The change in volume per atom of ZnS (P6_3mc) is to be brought to −5.77 %, within 0.40 %, by a suitable choice of pressure. The calculations use SevenNet-0+D3(BJ) in SevenNet 0.13.0. Only the settings 2, 4, 6 and 8 GPa are available for runs.

A first run is made at 8 GPa. It gives −8.38 %. The search began at the edge of the available settings, where the result came out too low. This leaves one direction open, and the run with 4 GPa gives −4.65 %.

Following a straight line through the last two runs, the target lies near 5.2 GPa. The next run uses 6 GPa, the nearest setting, and gives −6.61 %. Since the results for 4 GPa and 6 GPa bracket −5.77 % but neither is within the tolerance, no available setting meets the target. The closest result, −6.61 %, comes from 6 GPa. A linear estimate between the two puts the target at approximately 5.1 GPa.